### An ionisation energy to order: picking from films with (11-20) faces that contain sulfur

The search covers 14 films with (11-20) faces that contain sulfur, looking for one with an ionisation energy of 4.703 eV, within 0.070 eV. Each candidate is calculated separately with PBEsol in GPAW 26.7.0. Each candidate's band gap has been calculated before. The values are as follows.

```
candidate          crystal structure    film  band gap (eV)
CdSiCS(11-20)                   P3m1   6.7 Å           1.00
CdZnS2(11-20)                   P3m1   7.9 Å           2.14
KBiS2(11-20)                    R-3m  12.3 Å           1.75
Mg3HgTe2S2(11-20)               P3m1   4.3 Å           2.63
YCuSO(11-20)                     R3m   9.5 Å           1.62
CdS(11-20)                  wurtzite   4.1 Å           2.33
Ga2CS(11-20)                     R3m  10.5 Å           0.99
CdPbSeS(11-20)                   R3m   4.1 Å           1.76
Be2CdHgS4(11-20)                P3m1   9.3 Å           1.60
InCuSeS(11-20)                  P3m1   8.0 Å           0.56
GeSnTeS(11-20)                   R3m   8.2 Å           0.66
ScAgS2(11-20)                    R3m   3.7 Å           1.92
In2CS(11-20)                    P3m1   7.6 Å           0.51
B2CS(11-20)                      R3m   5.8 Å           0.49
```

Earlier results for films with (11-20) faces that contain sulfur show that those with a larger band gap mostly have a higher ionisation energy. This guides the choice of the next candidate.

The search starts with Be2CdHgS4(11-20), whose ionisation energy turns out to be 5.621 eV. The result lies above the target. We move to a crystal with a smaller band gap, InCuSeS(11-20) (0.56 eV), and get 5.132 eV. The result is too high. Aiming lower, we pick a candidate with a smaller band gap, namely B2CS(11-20) with 0.49 eV, and obtain 4.713 eV. The value lies within the tolerance, which makes this crystal the answer to the search.